## A target density among crystals that contain titanium

We look for a density of 10.839 g/cm³, within 0.200 g/cm³, among 8 crystals that contain titanium. The candidates are calculated one after the other with PET-OMAD-S, run in UPET.

The table below gives the mean atomic mass of each candidate, which is known in advance.

```
candidate           mean atomic mass (u)
Ti3SnC2 (P6_3/mmc)                 47.72
Ti2WMoCN (Imm2)                    66.92
Ti2CN (R-3m)                       30.44
TiTa (P-3m1)                      114.41
ZrTiIr4 (F-43m)                   151.33
Hf2TiN3 (C2/m)                     74.48
ZrTiWSi6 (P2)                      54.60
Ti4Si3Ge (Cmmm)                    43.54
```

We can make use of earlier results for crystals that contain titanium. In those, the mean atomic mass and the density mostly rise together, so a higher mean atomic mass points to a higher density. The first candidate is Ti4Si3Ge, which gives 5.001 g/cm³. Too low. To bring the value up, we move to a higher mean atomic mass. The next candidate is TiTa with 114.41 u, and it gives 10.881 g/cm³. We are now within the tolerance, so this is the crystal the search was meant to find.